This section searches 10 crystals of space group C2 for a minimum optical phonon frequency of 31.76 cm⁻¹ within 3.00 cm⁻¹. Each candidate is calculated in turn with SevenNet-l3i5 in SevenNet.

For each candidate, the volume per atom is already known from earlier calculations:

| candidate | volume per atom (Å³) |
|---|---|
| SiGe3S8 | 24.36 |
| YScTa2O8 | 11.99 |
| Ga3In2P5 | 22.95 |
| Zr3Hf3Ti2O16 | 11.30 |
| TiTaSi3Ge | 14.88 |
| HfSn3Se2S6 | 25.12 |
| AlGa3Ag4Se8 | 25.75 |
| Ga3In2N5 | 13.38 |
| MgSc6HfO12 | 14.25 |
| LuYTa2O8 | 12.32 |

Earlier results establish a rule that holds for crystals of space group C2: as the volume per atom rises, the minimum optical phonon frequency mostly falls. This rule steers the search.

1. The first candidate is Zr3Hf3Ti2O16, and its minimum optical phonon frequency comes out as 53.80 cm⁻¹.
2. The value exceeds the target, so we move to TiTaSi3Ge, whose volume per atom of 14.88 Å³ is larger. It gives 118.92 cm⁻¹.
3. The result for TiTaSi3Ge goes against the rule of thumb and away from the target, showing that the volume per atom does not settle the question alone. Since the result is too high, the next candidate has a larger volume per atom. We choose AlGa3Ag4Se8 (25.75 Å³) and obtain 32.39 cm⁻¹.

This gives 32.39 cm⁻¹ for AlGa3Ag4Se8, close enough to 31.76 cm⁻¹, and three runs complete the search.